Search over strain along [100] under uniaxial stress for a set density in Sr2MgMoO6 (I4/m)

For Sr2MgMoO6 (I4/m), the strain along [100] under uniaxial stress is varied until the density comes within 0.006 g/cm³ of 5.161 g/cm³. All runs use PET-OMat-S in UPET. No setting other than -2.4, -1.2, 0, +1.2 and +2.4 % is open for a run.

The first calculation is done at 0 %. It gives 5.126 g/cm³.

The last result was too low. The choice of the next setting follows from the fact that stretching a crystal usually lowers its density. That setting is -1.2 %. It yields 5.157 g/cm³. The search ends here, after two runs. The result is within the tolerance.